Finding the strain along [11-20] under uniaxial stress that gives Lu8Te (P-62m) a chosen mean nearest-neighbour distance

Goal: a mean nearest-neighbour distance of 3.2066 Å for Lu8Te (P-62m), within 0.0020 Å, by choosing the strain along [11-20] under uniaxial stress. Method: PET-OMat-S, run in UPET 0.3.1. Runs are available only at -3, -2, -1 and 0 %.

The search starts at 0 %, which gives 3.2321 Å. So far the value is too high. We know that stretching a crystal usually moves its atoms apart. The search therefore moves to -1 %. The result is 3.2202 Å. The last two runs define a straight line. That line hits the target at roughly -2.1 %. The run at -2 %, the nearest setting, gives 3.2079 Å. That result is close enough to the target of 3.2066 Å. The search stops here.

Here is the full list of runs, in the order in which they were made.

```
strain (%)  mean nearest-neighbour distance (Å)
0                                        3.2321
-1                                       3.2202
-2                                       3.2079
```